The task is to determine the biaxial strain in the (001) plane that brings the mean nearest-neighbour distance of MgZn4O5 (I-4) to 1.9690 Å within 0.0007 Å. All runs use PBEsol in VASP. The accessible settings are limited to -2, -1, 0, +1 and +2 %.

The search starts at 0 %, which gives 1.9704 Å. The current value is too high. Since stretching a crystal usually moves its atoms apart, the next run uses -2 %. It gives 1.9635 Å.

Results at -2 % and 0 % bracket the target. The next run is at -1 %, which lies between them, and gives 1.9671 Å. The results for the adjacent settings -1 % and 0 % enclose 1.9690 Å, yet each lies outside the tolerance. The closest result belongs to 0 % and amounts to 1.9704 Å. Joining the two results by a straight line gives an estimate of about -0.4 % for the target.

All runs described above are listed below in the order in which they were made.

```
strain (%),mean nearest-neighbour distance (Å)
0,1.9704
-2,1.9635
-1,1.9671
```